**A target minimum direct gap among crystals of three elements**

The question is which of 17 crystals of three elements has a minimum direct gap of 5.591 eV, within 0.200 eV. The minimum direct gap is calculated one candidate at a time with SCAN in VASP 6.6.1. Before these calculations, all structures had been relaxed with r2SCAN.

Each candidate's mean atomic mass is already known. The table below shows these values.

| candidate | structure | mean atomic mass (u) |
|---|---|---|
| La2Hf2O7 | Fd-3m | 67.89 |
| TaSN | C2/m | 75.67 |
| MgTiO3 | R3c | 24.03 |
| Al2InSb3 | Imm2 | 89.01 |
| K2SeBr6 | Fm-3m | 70.73 |
| ZrSiO4 | I4_1/amd | 30.55 |
| GeSnO4 | R-3m | 42.56 |
| Ta3NbO10 | P1 | 56.84 |
| Ta2Zn4O9 | P-3c1 | 51.16 |
| YH2Cl | P6/mmm | 31.59 |
| ZrHfO4 | C2/m | 55.62 |
| BaMoSe4 | I4_1/a | 91.53 |
| MgZnO2 | I4_1/amd | 30.42 |
| InBN2 | R3m | 38.41 |
| Si2N2O | Cmc2_1 | 20.04 |
| Y3GaN4 | R-3m | 49.06 |
| Mg5HgTe6 | Cm | 90.64 |

Earlier results for crystals of three elements show that those with a higher mean atomic mass mostly have a smaller minimum direct gap. This trend guides the choice of candidates. The first candidate is Al2InSb3. Its minimum direct gap comes out as 0.980 eV. The result falls short of the target. So we choose Si2N2O, whose mean atomic mass is lower at 20.04 u. Its result is 5.564 eV. This crystal meets the requirement. The search ends after two runs.